Which of these 13 films that contain sulfur has a minimum direct gap of 1.658 eV, within 0.100 eV? We find out by calculating one candidate after another with PBEsol in Quantum ESPRESSO.

For every candidate, the mean nearest-neighbour distance is available from earlier calculations. They are listed below.

```json
[
  {"candidate": "MgCd3Se2S2(010)", "crystal structure": "Cm", "film": "10.5 Å", "mean nearest-neighbour distance (Å)": 2.49},
  {"candidate": "Ba2SO(11-20)", "crystal structure": "R-3m", "film": "6.2 Å", "mean nearest-neighbour distance (Å)": 2.70},
  {"candidate": "La2SO2(10-11)", "crystal structure": "P-3m1", "film": "12.4 Å", "mean nearest-neighbour distance (Å)": 2.48},
  {"candidate": "ZrSO(001)", "crystal structure": "P2_13", "film": "11.4 Å", "mean nearest-neighbour distance (Å)": 2.18},
  {"candidate": "Zn3Hg2SeS4(11-20)", "crystal structure": "R3m", "film": "4.0 Å", "mean nearest-neighbour distance (Å)": 2.30},
  {"candidate": "Pb4TeSeS2(100)", "crystal structure": "C2/m", "film": "14.0 Å", "mean nearest-neighbour distance (Å)": 2.83},
  {"candidate": "CdZnS2(110)", "crystal structure": "I-42d", "film": "7.9 Å", "mean nearest-neighbour distance (Å)": 2.33},
  {"candidate": "MgPbSeS(11-20)", "crystal structure": "R3m", "film": "6.0 Å", "mean nearest-neighbour distance (Å)": 2.58},
  {"candidate": "Zn5TeS4(100)", "crystal structure": "I-4m2", "film": "5.9 Å", "mean nearest-neighbour distance (Å)": 2.31},
  {"candidate": "CaCdS2O8(010)", "crystal structure": "Amm2", "film": "3.5 Å", "mean nearest-neighbour distance (Å)": 1.63},
  {"candidate": "ZrTiS4(010)", "crystal structure": "P2_1/m", "film": "3.7 Å", "mean nearest-neighbour distance (Å)": 2.31},
  {"candidate": "SnS2(001)", "crystal structure": "Fd-3m", "film": "10.4 Å", "mean nearest-neighbour distance (Å)": 2.53},
  {"candidate": "CsSO2F(010)", "crystal structure": "Pnma", "film": "12.6 Å", "mean nearest-neighbour distance (Å)": 1.85}
]
```

Earlier results on films that contain sulfur link the two properties. Where the mean nearest-neighbour distance is larger, the minimum direct gap is mostly smaller, and this guides which candidate to try. First candidate: Zn3Hg2SeS4(11-20). Its minimum direct gap comes out at 2.031 eV. Since that is too high, we pick a crystal with a larger mean nearest-neighbour distance, namely MgCd3Se2S2(010) at 2.49 Å. It gives 1.691 eV. This is the crystal that was sought, with a value matching 1.658 eV.